### Finding the biaxial strain in the (001) plane for a target in-plane stress in Hf2TiN3 (Immm)

We look for the biaxial strain in the (001) plane at which Hf2TiN3 (Immm) has an in-plane stress of −3.51 GPa. A deviation of up to 0.80 GPa is accepted. The calculations use PET-OMat-S in UPET. Calculations are available only at -1.6, -0.8, +0.8 and +1.6 %.

At +1.6 %, the first run gives 7.19 GPa. The current value is too high. From physics, more stretching needs more tensile stress. The search therefore moves to +0.8 %. This run gives 3.68 GPa.

A straight line through the two latest runs suggests about −0.84 %. The run is made at −0.8 %, the closest available setting. It gives −4.01 GPa. This is within the tolerance of the target. The search stops here.